Using UPET with PET-MAD-S 1.6, maximum zone-centre phonon frequency without LO shift is calculated candidate by candidate to find which of 13 crystals of space group P-6m2 reaches 617 cm⁻¹ within 20 cm⁻¹. From earlier calculations, the mean nearest-neighbour distance of every candidate is already known and is given in the following table.

```
candidate,mean nearest-neighbour distance (Å)
InAsS2,2.593
Na2Be2SbAs,2.596
InPS2,2.517
InSbS2,2.701
InPd2Sb,2.739
TiMo3N4,2.137
ZnAgSi,2.572
Y2BiP3,2.867
BeSiN2,1.681
Lu4AsPSe3,2.755
Pb6SeS5,2.912
BaAs,2.987
InBiS2,2.736
```

Earlier results for crystals of space group P-6m2 indicate that those with a larger mean nearest-neighbour distance mostly have a lower maximum zone-centre phonon frequency without LO shift, which is used to guide the search. First in line is Lu4AsPSe3, with a maximum zone-centre phonon frequency without LO shift of 248 cm⁻¹. A smaller mean nearest-neighbour distance is needed, and TiMo3N4 (2.137 Å) is calculated next, returning 618 cm⁻¹. With this, the crystal sought is found after two runs.